The question was at which strain along [0001] under uniaxial stress the density of Cd3Se2S (P3m1) came to 5.392 g/cm³, within 0.006 g/cm³. This was answered by Stillinger-Weber calculations in LAMMPS. Only the settings 0, +1.2, +2.4 and +3.6 % were available for runs.

First run at 0 %: 5.463 g/cm³. So far the result was too high. It is known that stretching a crystal usually lowers its density. On that basis +1.2 % was chosen next. It gave 5.426 g/cm³. From a straight line through the last two points, the target lay at about +2.3 %. At +2.4 %, the nearest available setting, the result was 5.389 g/cm³. The search ended here, since the result was inside the tolerance. Total: three runs.